Finding the shear strain between [001] and [110] that gives TiS2 (Fd-3m) a desired minimum direct gap

Calculations with GFN1-xTB in tblite are used to determine the shear strain between [001] and [110] at which TiS2 (Fd-3m) reaches a minimum direct gap of 0.25 eV, allowing a deviation of 0.01 eV. Calculations are available only at 0, +1.12, +2.25 and +3.38 %, so the answer can be given only in terms of these settings.

A first calculation at 0 % gives a value of 0.27 eV.

With the first run at one end of the range producing a value that was too high, only settings lying on one side were left to examine. Of these, +2.25 % came next, and the result was 0.21 eV.

A straight line through the last two runs reaches the target at about +0.8 %. The nearest available setting is +1.12 %, which gives 0.25 eV.

Since this agrees with the target of 0.25 eV within the tolerance, no further runs are needed.